Search over biaxial strain in the (001) plane for Zn3HgS4 (P-4m2). Goal: volume per atom 21.216 Å³ ± 0.040 Å³. Each run uses Stillinger-Weber in LAMMPS. The available settings are limited to -2.4, -1.2, 0, +1.2 and +2.4 %.

First run, at 0 %: 21.036 Å³.

The last result was too low. Given that stretching a crystal usually gives it more volume, +1.2 % is chosen next. It yields 21.227 Å³.

This is within tolerance. The search ends.